This page tracks a search through 14 crystals that contain lead for a bulk modulus of 95 GPa within 5 GPa, with each candidate calculated separately in SevenNet at the SevenNet-l3i5 level.

Earlier calculations already give the formation energy of each candidate, as listed in the table below.

| candidate | structure | formation energy (eV/atom) |
|---|---|---|
| GdAgPb | P6_3/mmc | -0.4086 |
| CdAg2Pb | Pmm2 | 0.0368 |
| Sr2HfPbO6 | P4/mmm | -2.4876 |
| Th3Pb2 | P4/mbm | -0.2730 |
| Lu2Zn4CoPb4 | Pmm2 | -0.1217 |
| Li4Mg2SnPb | R-3m | -0.2854 |
| CdFeCoPb | P4mm | 0.4631 |
| SrTa2PbO6 | Fm-3m | -2.4673 |
| Ge2SnPb | R3m | 0.1101 |
| BaZr2PbO6 | P4/mmm | -2.8004 |
| ZrHfPb2O6 | Cm | -2.5034 |
| MgCdPb2Sb4 | I-4 | -0.0341 |
| SnPbSO2 | P4/mmm | -0.8543 |
| TaPb2BiS6 | C2/m | -0.5601 |

Since earlier results for crystals that contain lead show that those with a higher formation energy mostly have a lower bulk modulus, we let the formation energy guide which candidate comes next.

1. For ZrHfPb2O6, the first candidate, the calculation yields 119 GPa.
2. The target lies below this value. The next crystal should have a higher formation energy, and SrTa2PbO6, at -2.4673 eV/atom, is chosen. Its result is 181 GPa.
3. The value for SrTa2PbO6 moved against the expected direction, so the formation energy is not all that counts here. We proceed with the remaining candidates. Because the result is too high, we choose Li4Mg2SnPb next, whose formation energy of -0.2854 eV/atom is higher. Its value is 35 GPa.
4. A straight line through the last two results puts the target at a formation energy of about -1.1821 eV/atom. Of the remaining candidates, SnPbSO2 comes nearest with -0.8543 eV/atom, and it gives 96 GPa.

Since the result agrees with the target value, 95 GPa, within the tolerance, this is the crystal we wanted.